# Setting the uniaxial stress of AlGaIn2O6 (R3) by strain along [11-20] under uniaxial stress

At which strain along [11-20] under uniaxial stress does the uniaxial stress of AlGaIn2O6 (R3) reach −4.028 GPa, within 0.800 GPa? Calculations with PBEsol in VASP 6.6.1 are used to find out. Runs can be done only at -3, -1.5, +1.5 and +3 %, and at no other settings.

We start at −3 %, which gives −7.518 GPa. +1.5 % comes next, because the value is too low and more stretching needs more tensile stress. This run gives 3.850 GPa. A straight line through the last two runs reaches the target at about −1.6 %. The nearest available setting is −1.5 %, which gives −3.826 GPa. Close enough to −4.028 GPa, so no further runs are needed.